### Finding a crystal with a given shear modulus among crystals of four elements

Question: which of 10 crystals of four elements has a shear modulus of 32 GPa, within 3 GPa? The shear modulus is calculated for one candidate at a time with MACE-MPA-0 in MACE 0.3.16. Earlier calculations give the following volume per atom for the candidates.

```
candidate           volume per atom (Å³)
Fe3Ni5Pt3Ir (Pmmm)                  12.9
Zn4SiGe3O12 (R3)                     9.6
Rh3IrSb4Se4 (R3)                    20.4
Fe3Co3NiPd2 (P31m)                  12.5
Ga7InAs3P5 (Cm)                     22.6
InAg5BiO6 (P312)                    15.4
NiCu4AgSn2 (Amm2)                   15.0
Hf2Ti2VN5 (C2/m)                    10.4
Ti2CoPdSi4 (Pm)                     14.6
La8SeS7O4 (P1)                      23.0
```

Earlier results for crystals of four elements show that a larger volume per atom mostly goes with a lower shear modulus. This guides the choice of the next candidate.

For Fe3Co3NiPd2, calculated first, the result is 65 GPa. The result is too high. The next candidate is NiCu4AgSn2, with a larger volume per atom of 15.0 Å³. It gives 32 GPa. The target was 32 GPa, and this crystal meets it. Search stopped after two runs.